Finding the strain along [001] under uniaxial stress that gives Al2Ni4BiSb (Pm) the wanted volume per atom

The goal is a volume per atom of 15.28 Å³ for Al2Ni4BiSb (Pm), within 0.01 Å³. We vary the strain along [001] under uniaxial stress and calculate each setting with PET-OMat-S in UPET 0.3.1. Only -1, -0.5, 0, +0.5 and +1 % are available as settings for the runs.

We start at -0.5 % and get 15.30 Å³.

The current value is too high. Physics tells us that stretching a crystal usually gives it more volume. On that basis we pick -1 % next and get 15.27 Å³.

That is within the tolerance, so no further runs are needed.